## GaN (wurtzite): finding the biaxial strain in the (0001) plane that gives the wanted electronic permittivity

To find the biaxial strain in the (0001) plane at which the electronic permittivity of GaN (wurtzite) comes to 6.02, give or take 0.01, I did a series of PBE runs in the unnamed plane-wave code. Runs are possible at -1.5, -0.75, 0, +0.75 and +1.5 % and at no other settings.

At -0.75 % the result is 5.96. Since the result is too low and I could not yet tell which way to move, I tried -1.5 %: 5.91. By a straight line through the two latest results the target lies at about +0.15 %. At 0 %, the closest available, I get 6.02. This lies within the tolerance, which ends the search after three runs.